This search looked for a crystal among 14 crystals that contain zinc with a band gap of 1.828 eV, within 0.070 eV. The band gap was computed one candidate at a time, with PBE in CP2K. The mean atomic mass of each candidate was already known and is listed in the following table.

| candidate | structure | mean atomic mass (u) |
|---|---|---|
| Zn2TeS | R3m | 73 |
| MgZnSi2P4 | P2_1 | 34 |
| BaZn2Ga2 | P4/nmm | 82 |
| ZnCoSi2As2 | R3m | 55 |
| La2Zr3ZnO10 | I-4m2 | 49 |
| ZnGeN2 | P-6m2 | 42 |
| ZnGeAs2 | R3m | 72 |
| MgZn8SnO10 | P-4 | 41 |
| Zn2RhRu | Heusler | 84 |
| CaZnO2 | P3m1 | 34 |
| MgZn2O3 | P2_1/m | 34 |
| MgZnO2 | Pm | 30 |
| ZnCd3HgTe5 | R3m | 124 |
| ScZnTlC2 | P-4m2 | 68 |

Since earlier results for crystals that contain zinc mostly paired a higher mean atomic mass with a smaller band gap, this was used to decide which candidate to try.

The first candidate was Zn2RhRu, with a calculated band gap of 0.000 eV.

Since the result was below the target, I moved to a lower mean atomic mass and took MgZnO2 (30 u). This gave 1.780 eV.

This was the crystal that was being looked for, so the search ended.